Using r2SCAN in VASP 6.6.1, the product of resistivity and mean free path was computed candidate by candidate to find, among 10 elemental crystals, one at 8.6 ×10⁻¹⁶ Ω m² within 0.2 ×10⁻¹⁶ Ω m². The crystal structures had been relaxed with PBE before these calculations. Values of the Fermi velocity from earlier calculations were available for all candidates and are given below.

```
candidate  structure  mean Fermi velocity (×10⁵ m/s)
Ir               fcc                           7.916
Li               bcc                           9.168
Ru               fcc                           6.922
Rb               bcc                           8.152
Ni               fcc                           3.336
Au               bcc                          14.406
Mo               bcc                           8.244
Pd               fcc                           2.850
Ag               fcc                          14.541
In            I4/mmm                          15.273
```

The selection relied on a trend observed earlier for elemental crystals: where the Fermi velocity was higher, the product of resistivity and mean free path was mostly larger as well.

For Mo, calculated first, the product of resistivity and mean free path came out as 6.3 ×10⁻¹⁶ Ω m². This result was too low, so a crystal with a higher Fermi velocity was taken next: Au, with 14.406 ×10⁵ m/s, gave 8.5 ×10⁻¹⁶ Ω m². The search among crystals ended here, as this candidate matched the target within the tolerance.